## Setting the minimum direct gap of LiC (Immm) by way of the biaxial strain in the (001) plane

The aim is to find the biaxial strain in the (001) plane at which LiC (Immm) has a minimum direct gap of 6.03 eV, to within 0.03 eV. The runs use GLLB-SC in GPAW. All structures had been relaxed with PBEsol before these calculations. The choice is limited to -2.4, 0, +1.2 and +2.4 %. Settings in between can't be run.

We start at +1.2 % and get 5.93 eV. That is too low. One run alone does not tell which way to go, so the next is at +2.4 %. It gives 6.03 eV. With 6.03 eV at +2.4 %, the target is met after two runs.